**Required share of P replaced by As for a target Debye temperature in LaP (rock salt)**

For LaP (rock salt), which share of P replaced by As gives a Debye temperature of 327.77 K within 2.00 K? Calculations with PBEsol in Quantum ESPRESSO 7.5 answer this. The run grid is fixed at 0, 25, 50, 75 and 100 %. Points between these settings cannot be run.

We begin at 100 % and get 281.14 K. Run one was made at an extreme setting and came out too low. That leaves settings on one side only. 75 % is next, with a result of 291.31 K. The step was too small. Going further, to 50 %, gives 302.20 K. Right direction, too small a step. We go on to 25 %. Result: 314.04 K. Still short of the target. We continue in the same direction to 0 % and get 328.46 K. That meets the target of 327.77 K within the tolerance. No further runs are needed.